## Determination of the biaxial strain in the (001) plane that yields a prescribed volume per atom in MgSO4 (Cmcm)

At which biaxial strain in the (001) plane does the volume per atom of MgSO4 (Cmcm) come to 10.92 Å³, within 0.01 Å³? This is determined below with PBEsol in VASP 6.6.1. The settings considered here are restricted to -1.5, -1, -0.5 and 0 %.

The search is begun at 0 %, where 11.05 Å³ is found. It is known that stretching a crystal usually gives it more volume. With the current value too high, the calculation was therefore repeated at -0.5 %, which yielded 10.98 Å³. From a straight line through the two most recent results, the target is expected at about -0.93 %. The run is made at -1 %, the nearest available setting, and gives 10.91 Å³. The result is therefore sufficiently close to the target of 10.92 Å³, and no further runs were needed.